Target: a substitution energy of 0.5 eV, within 0.1 eV. Candidates: 10 indium-doped crystals. Method: MACE-MPA-0 in MACE 0.3.16, one calculation per candidate.

Here is the change in volume per atom for each candidate, taken from earlier calculations.

| candidate | crystal structure | defect | change in volume (%) |
|---|---|---|---|
| CdSiAs2 | I-42d | In-doped, cell of 32 atoms | -0.2 |
| CdSnAs2 | R-3m | In-doped, cell of 28 atoms | -0.1 |
| ZnCd3Se2S2 | Pm | In-doped, cell of 32 atoms | 0.0 |
| AlGaO3 | R3c | In-doped, cell of 40 atoms | 1.9 |
| ZnS | P6_3mc | In-doped, cell of 32 atoms | 1.2 |
| AlCuSi2N4 | I-4 | In-doped, cell of 32 atoms | 2.8 |
| Al3Ga3As4P2 | P3m1 | In-doped, cell of 36 atoms | 1.3 |
| SnPbSe2 | R-3m | In-doped, cell of 28 atoms | -1.1 |
| HfSnS4 | Imma | In-doped, cell of 24 atoms | 0.3 |
| Co3NiSi8 | Pm-3m | In-doped, cell of 24 atoms | 2.7 |

For indium-doped crystals, earlier data suggest the change in volume per atom and the substitution energy mostly rise together: a larger change in volume per atom usually means a higher substitution energy. This steers the search.

The search opens with In-doped ZnS, and the result is 0.8 eV. The result is above the target. Moving to a smaller change in volume per atom, we try In-doped HfSnS4 (0.3 %), which gives 4.0 eV. Here the rule of thumb fails: In-doped HfSnS4 lands further from the target. Change in volume per atom is clearly only part of the picture. The search continues. Since the value exceeds the target, a candidate with a smaller change in volume per atom is chosen, namely In-doped SnPbSe2 (-1.1 %). The calculation yields 0.3 eV. That is too low, so a crystal with a larger change in volume per atom is next: In-doped CdSiAs2, whose change in volume per atom is -0.2 %. It gives 0.1 eV. Against the rule of thumb, In-doped CdSiAs2 took the result further from the target. Clearly change in volume per atom is not the whole story, and we continue. Since the value falls short, we turn to In-doped ZnCd3Se2S2, with a larger change in volume per atom of 0.0 %. The result is 0.5 eV. This crystal fits the target, and the search ends here.